# Matching a set change in volume per atom within a group of bismuth-doped crystals

Calculations with r2SCAN in the unnamed code search 9 bismuth-doped crystals for a change in volume per atom of 1.41 %, within 0.30 %. One candidate is calculated at a time. The following table shows the distance to the site's neighbours for each candidate, taken from earlier calculations.

```
candidate    crystal structure                      defect  mean distance to neighbours (Å)
SrSc2O4                   Cmcm  Bi-doped, cell of 42 atoms                            2.339
SnPb4Te2Se3                 Cm  Bi-doped, cell of 30 atoms                            3.212
TiH2                  fluorite  Bi-doped, cell of 24 atoms                            2.481
Cu2HgSiTe4               I-42m  Bi-doped, cell of 32 atoms                            2.687
GaAs                  wurtzite  Bi-doped, cell of 48 atoms                            2.648
ZnGa2O4                 spinel  Bi-doped, cell of 28 atoms                            2.201
HgTe                    P3_221  Bi-doped, cell of 24 atoms                            3.101
In2S3                     R-3c  Bi-doped, cell of 40 atoms                            2.775
MnF2                  P4_2/mnm  Bi-doped, cell of 24 atoms                            2.412
```

The search was guided by earlier results for bismuth-doped crystals. In these, the change in volume per atom is mostly smaller where the distance to the site's neighbours is larger.

First, Bi-doped HgTe is tried. It gives a change in volume per atom of -0.51 %.

This falls short of the target. Bi-doped In2S3 is chosen next, since its distance to the site's neighbours of 2.775 Å is smaller. The result is 1.50 %.

This is the crystal that was looked for. No further crystals were checked.